Using rev-vdW-DF2 in Quantum ESPRESSO, we calculate the band gap of 11 crystals of space group P1 one by one until one reaches 0.88 eV within 0.02 eV.

Previous calculations supply the formation energy for each candidate, listed here.

```
candidate       formation energy (eV/atom)
Ge4Sn4SeS7                          -0.454
Bi3Sb3Te3Se4S2                      -0.252
Ge4Sn4Se7S                          -0.364
Sn8Se5S3                            -0.523
SiSbTe2S                            -0.216
Si2Sb2Te3S3                         -0.278
Pd2Pt2TeSe6S                        -0.238
Ge5Sn3Se8                           -0.330
Si2Sb2TeS5                          -0.424
GeSnS2                              -0.470
Ge4Te2SeS                           -0.172
```

Earlier work on crystals of space group P1 shows the band gap mostly falling as the formation energy rises, so candidates with a higher formation energy are expected to have a smaller band gap.

Ge4Te2SeS comes first and gives 0.59 eV.

The value falls short, so we move to Ge5Sn3Se8, with a lower formation energy of -0.330 eV/atom. It returns 0.62 eV.

Too low. The next candidate, GeSnS2, has a lower formation energy (-0.470 eV/atom) and yields 0.90 eV.

This crystal is the one the search looks for, so it ends here.